At which pressure does Lu2Ge2O5 (P-3m1) have a volume per atom of 13.625 Å³? Tolerance 0.060 Å³. Runs use r2SCAN in the unnamed plane-wave code. The available settings are 0, 1.5, 3, 4.5 and 6 GPa. Nothing in between can be run.

First run at 0 GPa: 14.363 Å³. 3 GPa is next, because pressure lowers the volume per atom and the value so far is too high. It gives 13.617 Å³. This meets the target of 13.625 Å³. Done after two runs.